Finding the pressure that gives Co3Ni3Cu2 (R-3m) a chosen mean nearest-neighbour distance

At what pressure does the mean nearest-neighbour distance of Co3Ni3Cu2 (R-3m) come to 2.43 Å, within 0.01 Å? I answered this with EAM calculations in LAMMPS 22 Jul 2025. It should be said that runs could only be carried out at 0, 5, 10 and 20 GPa, and no intermediate settings were considered.

The search began with a run at 10 GPa, giving 2.39 Å. It is known that pressure usually brings the atoms closer together. As the result up to this point was too low, this pointed towards 5 GPa, which gave 2.42 Å. This is within the tolerance, so the search ended here.